Screening of crystals that contain mercury for minimum direct gap

Among 13 crystals that contain mercury, a crystal with a minimum direct gap of 0.51 eV within 0.09 eV is sought. The minimum direct gap is obtained for one candidate after another from rVV10 calculations in the unnamed code.

The candidates and their volume per atom, as obtained in earlier calculations, are listed in the table below.

| candidate | volume per atom (Å³) |
|---|---|
| HgGe2Br6 (P-3m1) | 30.101 |
| HgH4C3NCl2 (P-1) | 13.821 |
| HgH14C14N2Cl2O (P-1) | 10.927 |
| HgH6C2 (P2_1/c) | 10.604 |
| Hg2TeO3 (Pma2) | 20.361 |
| HgH3CSO3 (C2/c) | 12.665 |
| HgPbSe2 (P3m1) | 35.309 |
| HgPbTe2 (P3m1) | 42.131 |
| HgPbS2 (P3m1) | 31.247 |
| HgH4C3Br2N (P-1) | 15.282 |
| HgH4C3NF2 (P-1) | 10.079 |
| HgO (Pnma) | 17.069 |
| CdHg3O4 (Pm) | 16.200 |

Previous results for crystals that contain mercury suggest that a larger volume per atom is mostly accompanied by a smaller minimum direct gap. The next candidate is chosen on this basis.

1. Starting with HgPbTe2, the calculation yields a minimum direct gap of 0.36 eV.
2. With the result too low, a candidate with a smaller volume per atom is selected, namely HgPbS2 at 31.247 Å³. It yields 0.74 eV.
3. Drawing a straight line through the two most recent results gives a volume per atom of roughly 37.835 Å³. Among those left, HgPbSe2 (35.309 Å³) is nearest and yields 0.45 eV.

This is the crystal that was sought, and the search ends.